Picking a crystal by elastic constant C13 among crystals that contain scandium

The goal is to find, among 12 crystals that contain scandium, a crystal whose elastic constant C13 is 28.0 GPa to within 4.0 GPa. The elastic constant C13 was computed with PBEsol in VASP, candidate by candidate.

Here is the mean nearest-neighbour distance for each candidate, taken from earlier calculations:

| candidate | mean nearest-neighbour distance (Å) |
|---|---|
| YSc2N3 (I4/mmm) | 2.2146 |
| ScInN2 (P-6m2) | 2.1492 |
| ScAlGa2Se6 (R3) | 2.5348 |
| KScO2 (R-3m) | 2.2810 |
| ScZn2PN4 (I-4) | 1.8080 |
| ScTi2N (P6_3/mmc) | 2.3176 |
| Sc2AlGaSe6 (R3) | 2.5749 |
| Sc2Ga3InN6 (P-3m1) | 2.1715 |
| Sc2AlGaN4 (P4/mmm) | 2.1368 |
| Lu2ScAlO6 (P4/mmm) | 2.0114 |
| LaScInN3 (I4mm) | 2.2077 |
| ScInSe3 (P6_3/mmc) | 2.6467 |

Looking at earlier results for crystals that contain scandium, those with a larger mean nearest-neighbour distance tend to have a lower elastic constant C13. I used that to pick candidates.

1. First up: LaScInN3, with an elastic constant C13 of 98.8 GPa.
2. Since the result is above the target, I picked a crystal with a larger mean nearest-neighbour distance, ScInSe3 with 2.6467 Å, and got 29.8 GPa.

This crystal fits 28.0 GPa, which means the search is over after two runs.